Crystals of space group P3m1 that contain sulfur: screening for a target band gap

Of 9 crystals of space group P3m1 that contain sulfur, the one whose band gap equals 0.568 eV to within 0.040 eV is to be identified. Calculations are done singly, with PBE+D4 using VASP 6.6.1. The crystal structures were relaxed beforehand with PBE+D3(BJ). The mean atomic mass of each candidate, known beforehand, is given in the table below.

| candidate | mean atomic mass (u) |
|---|---|
| Ga2In2Se3S | 79.8 |
| Al2Tl2Se3S | 91.5 |
| Ga2SeS | 62.6 |
| Ga3InSe3S | 74.1 |
| Ga2Tl2Se3S | 102.1 |
| In4Se3S | 91.0 |
| Ga3InS4 | 56.5 |
| In2SeS | 85.2 |
| In8Te2Se3S3 | 94.2 |

Among crystals of space group P3m1 that contain sulfur, a higher mean atomic mass has in earlier results mostly gone with a smaller band gap, and the selection is made accordingly.

For In4Se3S, the first candidate, the calculation gave 0.398 eV. As the value is too low, the search moved to a lower mean atomic mass, choosing In2SeS (85.2 u). The calculation gave 0.523 eV. The straight line through the two latest results met the target at a mean atomic mass of about 83.1 u, and Ga2In2Se3S, at 79.8 u, was the nearest candidate left. It gave 0.574 eV. The result matches the target of 0.568 eV, so this is the crystal that was looked for. The search took three runs.